This search runs through 11 crystals of space group P-6m2 one at a time, calculating the density with PBE in the unnamed plane-wave code, until one gives 3.579 g/cm³ within 0.200 g/cm³.

The mean atomic mass of every candidate is already known and is listed below.

\begin{tabular}{lr}
\hline
candidate & mean atomic mass (u) \\
\hline
HfN & 96 \\
TaHO2 & 53 \\
MgZn2TeSe2 & 73 \\
NaTaO & 73 \\
Al5Cu & 33 \\
Cr2AlC & 36 \\
Nb2WSe5 & 96 \\
TiNiS2 & 43 \\
ScSn3Se & 96 \\
MgS3 & 30 \\
ZnSi3N & 33 \\
\hline
\end{tabular}

The search is guided by earlier results for crystals of space group P-6m2, in which a higher mean atomic mass mostly came with a higher density. For TaHO2, the first candidate, the density is 8.451 g/cm³. This is too high, so the next candidate has a lower mean atomic mass: Al5Cu, with 33 u. It gives 3.502 g/cm³. With this result inside the tolerance, the crystal is identified and the search is complete after two runs.